At which biaxial strain in the (010) plane does AlHO2 (Cmc2_1) reach a band gap of 5.470 eV, within 0.006 eV? We answer this with PBE+D3(BJ) calculations in VASP. Runs can only be done at -0.8, 0, +0.8 and +1.6 %.

We start at −0.8 % and obtain 5.498 eV. Starting from an extreme setting left just one direction open once the first value proved too high. Next in line is +0.8 %, which yields 5.433 eV. Drawing a straight line through the last two points puts the target near −0.11 %. We run the closest available setting, 0 %, and get 5.470 eV. The target of 5.470 eV is thus met within the tolerance after three runs.